### Which biaxial strain in the (0001) plane brings Fe (hcp) to the wanted density?

We look for the biaxial strain in the (0001) plane at which the density of Fe (hcp) reaches 9.354 g/cm³, within 0.010 g/cm³, and answer this with PBEsol calculations in Quantum ESPRESSO. We restrict the search to 0, +0.5, +1 and +1.5 %, since the setup allows runs at these settings only.

We begin with a run at 0 %, which gives 9.462 g/cm³. The result so far is too high. Since stretching a crystal usually lowers its density, the search moves to +1 %, which gives 9.320 g/cm³. Since the target falls between the values at 0 % and +1 %, the next run is at +0.5 %. It yields 9.391 g/cm³. The results for the neighbouring settings +0.5 % and +1 % straddle 9.354 g/cm³, and neither is close enough. The search settles on +1 %, the closer of the two, with 9.320 g/cm³. A linear fit between them reaches the target at about +0.76 %.